**Finding the biaxial strain in the (001) plane that gives C (diamond) a specified minimum direct gap**

At which biaxial strain in the (001) plane does the minimum direct gap of C (diamond) come to 6.406 eV, within 0.050 eV? Calculations with G0W0@PBE, carried out in VASP 6.6.1, are used to answer this. All calculations use crystal structures that had previously been relaxed with PBEsol. A run may be performed at each of the settings 0, +1.2, +2.4 and +3.6 %, but at no other setting.

At +2.4 %, the first calculation yields 6.713 eV. This exceeds the target. To learn which way to go, a second run is made at 0 %, which gives 7.385 eV.

Drawing a straight line through the last two points puts the target near +3.5 %. The next run is therefore made at +3.6 %, the nearest available setting, and gives 6.411 eV. The target is thus met within the tolerance, and the search concludes after three runs.